Which biaxial strain in the (110) plane gives the wanted minimum direct gap for Ba2SnO4 (I4/mmm)

This search looks for the biaxial strain in the (110) plane that gives Ba2SnO4 (I4/mmm) a minimum direct gap of 2.857 eV. The tolerance is 0.030 eV. Each run uses LDA in Quantum ESPRESSO. Relaxation of the structures was done first, with PBEsol. Only -3, -1.5, 0, +1.5 and +3 % can be used. Other settings are not available for runs.

At 0 %, the first calculation gives 3.064 eV. The result lies above the target. A second setting is needed to see the trend. At +1.5 %, the value is 2.842 eV. The result meets the target of 2.857 eV within the tolerance. The search stops after two runs.